Among 14 films that contain barium, we searched for one with an electron affinity of 2.690 eV, within 0.100 eV, calculating one candidate at a time with VASP 6.6.1 at the HSE06 level. Prior to these calculations, all structures were relaxed with PBE.

Earlier calculations provide the band gap for every candidate, as summarized below.

| candidate | crystal structure | film | band gap (eV) |
|---|---|---|---|
| BaCaMg4N4(110) | – | 11 Å, Ca at the surface | 0.6 |
| Ba3Zn2As4(010) | C2/m | 9.0 Å | 0.5 |
| Ba2S3(110) | I4_1md | 4.3 Å | 2.7 |
| BaSrMg4N4(110) | – | 11 Å, Sr at the surface | 0.5 |
| BaZrS3(100) | Pnma | 10.8 Å | 1.8 |
| BaCd2As2(10-11) | P-3m1 | 3.5 Å | 1.6 |
| Ba2Te3(110) | I4_1md | 4.7 Å | 2.0 |
| Ba2LaNbO6(010) | C2/m | 12.3 Å | 3.6 |
| Ba2TiO4(001) | I4/mmm | 6.7 Å | 3.2 |
| BaF2(111) | fluorite | 14.5 Å | 7.8 |
| BaHCl(100) | P4/nmm | 4.4 Å | 5.1 |
| BaCd2TeC(11-20) | P3m1 | 8.8 Å | 1.2 |
| Ba2ScTaS6(11-20) | R-3 | 10.6 Å | 1.7 |
| BaS(110) | rock salt | 6.8 Å | 2.0 |

Since earlier results for films that contain barium show that a larger band gap mostly goes with a smaller electron affinity, the candidates are chosen with this in mind. We began with BaCaMg4N4(110), whose electron affinity comes out as 3.248 eV. The value lies above the target, and the next candidate, BaCd2As2(10-11), has a larger band gap of 1.6 eV. It yields 2.694 eV. As this value agrees with 2.690 eV within the tolerance, this is the crystal sought, and the search ends here.